Exercise: at which thickness of a film with (11-20) faces does the surface energy of AlInP2 (P3m1) reach 0.723 J/m², within 0.001 J/m²? We answer this with calculations using r2SCAN in the unnamed code. The allowed settings are 6, 10, 14 and 18 Å. We cannot run a calculation at any other setting.

Start with 6 Å. The calculation returns 0.800 J/m². Since the first run sits at the end of the range and gives a value that is too high, only one direction is open. We try 14 Å. This gives 0.723 J/m². That is within the tolerance, and no further run is needed.